# Determination of the share of Cl replaced by Br at which Cs2SnI3Cl3 (Fmm2) attains a specified mean nearest-neighbour distance

The aim is to find the share of Cl replaced by Br at which Cs2SnI3Cl3 (Fmm2) has a mean nearest-neighbour distance of 3.0679 Å, to within 0.0050 Å. Calculations were performed with PBE using the unnamed plane-wave code. Calculations are available only at the following settings: 0, 33.3, 66.7 and 100 %.

The search begins at 66.7 %, where the result is 3.0194 Å. As the result falls short of the target and its dependence is not yet known, a further run is made at 100 %. It gives 3.0667 Å. The result is close enough to 3.0679 Å, so no further runs are needed. The search took two runs.